Formation energy of TiSi2 (Fddd) as a function of share of Si replaced by Ge

Runs in GPAW with PBEsol are used to find the share of Si replaced by Ge at which the formation energy of TiSi2 (Fddd) comes to -0.6086 eV/atom, to within 0.0070 eV/atom. Calculations are limited to 0, 25, 50, 75 and 100 %.

The first run, at 50 %, gives -0.5723 eV/atom. The value is above the target. With only one run the direction is unclear, so 100 % is tried next, giving -0.5284 eV/atom. A straight line through the last two runs reaches the target at about 9 %. The nearest available setting, 0 %, gives -0.6615 eV/atom. With the target between the results at 0 % and 50 %, the run at 25 % comes next and gives -0.6115 eV/atom. This is close enough, and the search ends. An interpolation between the runs gives about 26.8 % for exactly -0.6086 eV/atom.